### Setting the volume per atom of CdTe (rock salt) by varying the strain along [110] under uniaxial stress

The question is which strain along [110] under uniaxial stress gives CdTe (rock salt) a volume per atom of 28.156 Å³, with a tolerance of 0.010 Å³. r2SCAN calculations in VASP 6.6.1 settle it. The choice is limited to -2.25, -1.5, -0.75 and 0 %, since calculations are possible at these settings and at no others.

Starting at -2.25 %, the result is 27.947 Å³.

It is known that stretching a crystal usually gives it more volume. Because the current value is too low, the next run used -1.5 % and obtained 28.018 Å³.

The last two runs, joined by a straight line, point to about -0.04 %. At 0 %, the nearest available setting, the result is 28.159 Å³.

This is within the tolerance. The search is complete after three runs.